**Which thickness of a film with (11-20) faces gives HfMoN2 (P-6m2) the wanted surface energy**

We searched for the thickness of a film with (11-20) faces that gave HfMoN2 (P-6m2) a surface energy of 2.58 J/m², within 0.01 J/m². The calculations used PBEsol in Quantum ESPRESSO. The available settings were 4.4, 5.9, 7.3 and 8.8 Å. No others could be used.

First we tried 7.3 Å. That gave 2.42 J/m².

That was too low. One run did not show which way to go, so we tried 4.4 Å. It gave 2.58 J/m². That met the tolerance. The search was over after two runs.